A target minimum direct gap among sheets that contain sulfur

The aim is to find, among 11 sheets that contain sulfur, one with a minimum direct gap of 1.68 eV, within 0.09 eV. Candidates are calculated one by one with r2SCAN+D3(BJ)-ATM in the unnamed plane-wave code.

Earlier calculations give the mean nearest-neighbour distance of each candidate:

```
candidate                     form  mean nearest-neighbour distance (Å)
GaS                   single layer                                2.328
Li3AlGa2S6            single layer                                2.319
Sn2SeS3                   4 layers                                2.593
V2Pd3S8                   2 layers                                2.175
WS2                       4 layers                                2.406
GaInTeS     turned 180°, S over Ga                                2.588
MoTeS                 single layer                                2.523
Sn4Se5S3                  3 layers                                2.635
Sn4Se7S               single layer                                2.674
SnS2                      5 layers                                2.570
ZrHfS4                single layer                                2.547
```

Among sheets that contain sulfur, a larger mean nearest-neighbour distance has mostly gone with a smaller minimum direct gap in earlier results. The choice follows this trend.

First: MoTeS. Result: 0.37 eV. Below the target. Li3AlGa2S6 has a smaller mean nearest-neighbour distance, 2.319 Å, and gives 3.26 eV. A linear estimate from the last two results gives a mean nearest-neighbour distance of about 2.431 Å. The closest remaining candidate is WS2, with 2.406 Å. It gives 1.81 eV. The search ends here without a match. Going by the results so far and the search rule, the wanted crystal should have a mean nearest-neighbour distance between 2.406 Å and 2.523 Å. None of the untried candidates falls in that range. The closest result was that of WS2, at 1.81 eV.